**Determination of the pressure at which RbCl (rock salt) attains a specified mean nearest-neighbour distance**

Calculations with PET-OMat-S in UPET are used to establish the pressure that gives RbCl (rock salt) a mean nearest-neighbour distance of 3.311 Å, to within 0.005 Å. Only the settings 0, 0.5, 1 and 1.5 GPa can be used for runs.

Starting at 0 GPa, the calculation yields 3.351 Å. The current value being too high, the next setting is taken on the side indicated by the fact that pressure usually brings the atoms closer together. At 0.5 GPa, 3.313 Å is found. The target of 3.311 Å is thus reached within the tolerance, and the search ends here.